Which biaxial strain in the (10-10) plane gives PtRh (R-3m) a volume per atom of 14.44 Å³, within 0.03 Å³? To find out, we calculate the volume per atom with PBE in SIESTA 5.4.2 at several settings. Only the settings -4.5, -3, -1.5 and 0 % are open to calculation, and no values in between can be tried.

The first run, at -1.5 %, gives 14.63 Å³. So far the value is too high. Physics gives a clear hint here: stretching a crystal usually gives it more volume. Following that hint, we move to -3 % and obtain 14.43 Å³. The search is finished, since this value is close enough to 14.44 Å³. It took two runs.